**TaNb5N6 (R32) and its density: a scan of pressure**

The density of TaNb5N6 (R32) is calculated at several values of pressure with PET-OMat-S in UPET 0.3.1, until it reaches 9.30 g/cm³ to within 0.02 g/cm³. Calculations are available only at 0, 3, 6 and 9 GPa.

The search begins at 0 GPa, which gives 9.11 g/cm³.
At this stage the result is too low. It is known that pressure raises the density, so the search moved to 3 GPa, which gave 9.19 g/cm³.
A straight line through the last two runs reaches the target at about 7.1 GPa. The nearest available setting is 6 GPa, which gives 9.27 g/cm³.
This moved towards the target but fell short. A run further on, at 9 GPa, gives 9.35 g/cm³.
No available setting reaches 9.30 g/cm³ within the tolerance. The adjacent settings 6 GPa and 9 GPa give results on either side of it. Setting 6 GPa is the closer, with 9.27 g/cm³, and a linear estimate between the two gives about 7.1 GPa.

All runs described above are listed below in the order in which they were carried out.

| pressure (GPa) | density (g/cm³) |
|---|---|
| 0 | 9.11 |
| 3 | 9.19 |
| 6 | 9.27 |
| 9 | 9.35 |